Selection of a crystal with a given ionisation energy from films with (11-20) faces

Among 17 films with (11-20) faces, a crystal with an ionisation energy of 6.23 eV (tolerance 0.07 eV) is sought. Candidates are calculated one after the other with PBE using GPAW 26.7.0. Prior to these calculations, all structures were relaxed using PBEsol.

Earlier calculations have given the band gap for every candidate. These values are collected below.

```
candidate	crystal structure	film	band gap (eV)
CaAlCuSb2(11-20)	P3m1	4.4 Å	1.3
Al3SbAs2(11-20)	P3m1	4.1 Å	1.7
HgZnTe2(11-20)	R3m	4.4 Å	1.8
HgSnN2(11-20)	R3m	3.6 Å	0.9
ScAlO3(11-20)	R3c	7.6 Å	3.7
Cd2HgTe2Se(11-20)	P3m1	6.7 Å	1.3
ZnS(11-20)	wurtzite	7.6 Å	2.8
Mg2Zn2Se3O(11-20)	–	8 Å, O at the surface	2.3
AlIn2As3(11-20)	P3m1	4.2 Å	1.7
Ga2SbP(11-20)	P3m1	4.1 Å	1.6
InBP2(11-20)	R3m	5.4 Å	0.2
ScAgS2(11-20)	R3m	7.4 Å	1.7
ScTlSe2(11-20)	R-3m	7.8 Å	1.3
Cd2PI(11-20)	P3m1	4.3 Å	2.4
Ge2TeS(11-20)	R3m	8.0 Å	0.8
Zn2CdHgS4(11-20)	P3m1	9.8 Å	1.6
NaBiSeS(11-20)	R3m	4.1 Å	2.1
```

For films with (11-20) faces, a higher ionisation energy has mostly been found together with a larger band gap in earlier results, and candidates are chosen on this basis.

The first crystal calculated is Zn2CdHgS4(11-20), with an ionisation energy of 5.79 eV. The value falls short of the target. Next, NaBiSeS(11-20) is chosen for its larger band gap (2.1 eV), and 4.81 eV is obtained. The result for NaBiSeS(11-20) moved away from the target, contrary to the rule of thumb, so the band gap is evidently not the only factor. The search is continued. Since the result is too low, a larger band gap is required. The candidate ScAlO3(11-20) (3.7 eV) gives 6.63 eV. As the value lies above the target, Cd2PI(11-20) is selected, having a smaller band gap of 2.4 eV. It gives 5.55 eV. By a straight line through the last two points, the target lies near a band gap of 3.2 eV. ZnS(11-20), with 2.8 eV, comes closest and gives 6.25 eV. This crystal is accordingly taken as the one that was looked for, and no further crystals are examined.